## A search among crystals that contain germanium for a chosen minimum direct gap

Which of 11 crystals that contain germanium has a minimum direct gap of 0.67 eV, within 0.10 eV? To find out, the minimum direct gap is calculated with r2SCAN in VASP 6.6.1 for one candidate at a time. The crystal structures used here had been relaxed beforehand with PBE. The table below gives the mean atomic mass of each candidate, which is known beforehand.

| candidate | structure | mean atomic mass (u) |
|---|---|---|
| SiGe | I-4m2 | 50.4 |
| SiGeN2O | Cc | 28.9 |
| LaNbGe2O6 | Amm2 | 47.3 |
| MgGeO3 | C2/m | 29.0 |
| Si4GeC5 | Cm | 24.5 |
| GeSn4Te4Se | R3m | 113.7 |
| Si7Ge3 | Cm | 41.4 |
| HfSiGe2O8 | P-1 | 40.0 |
| ZrHfSiGeO8 | I-4m2 | 41.5 |
| SiGeSn2O8 | Cmmm | 38.8 |
| Ge2N2O | C2/m | 37.9 |

For crystals that contain germanium, earlier results indicate that the minimum direct gap is mostly smaller where the mean atomic mass is higher. The choice of candidates follows this trend.

1. Starting with MgGeO3, we obtain a minimum direct gap of 2.96 eV.
2. The result lies above the target, and we therefore turn to a crystal with a higher mean atomic mass: GeSn4Te4Se, whose mean atomic mass is 113.7 u. It gives 0.45 eV.
3. Since the value is too low, we choose SiGe, which has a lower mean atomic mass of 50.4 u. The calculation yields 0.78 eV.

Here the search stops with no hit. The rule behind the search, applied to the results gathered so far, calls for a mean atomic mass between 50.4 u and 113.7 u. No candidate left untried lies between these bounds. The best result obtained is still that of SiGe, which gave 0.78 eV.